# Picking out one of the crystals of space group R-3m that contain nitrogen by its elastic constant C44

The question is which of 11 crystals of space group R-3m that contain nitrogen has an elastic constant C44 of 63 GPa, within 6 GPa. The elastic constant C44 is calculated for one candidate at a time with PET-MAD-S 1.6 in UPET.

Here are the values of formation energy for the candidates, all from earlier calculations:

| candidate | formation energy (eV/atom) |
|---|---|
| Y2Sc2Al3N7 | −1.662 |
| Zr5CN4 | −1.820 |
| ZnGeN2 | 0.078 |
| ScAlN2 | −1.798 |
| ZrHfTi2N4 | −1.937 |
| Zr2HfAl2N5 | −1.614 |
| Al2Ga5N7 | −0.564 |
| ZnCN2 | −0.167 |
| ScAl2InN4 | −1.188 |
| Pb2BrN | −0.135 |
| Ge5SnN8 | 0.000 |

In earlier results for crystals of space group R-3m that contain nitrogen, those with a higher formation energy have mostly had a lower elastic constant C44, and this guides the choice here.

For the first candidate, ScAl2InN4, the calculated elastic constant C44 is 140 GPa. The result is too high, so a crystal whose formation energy is higher comes next. That is Ge5SnN8 (0.000 eV/atom), which gives 140 GPa. That is too high, so the next candidate should have a formation energy that is higher: ZnGeN2, with 0.078 eV/atom. It gives 60 GPa. That does it: ZnGeN2 gives 60 GPa, found in three runs.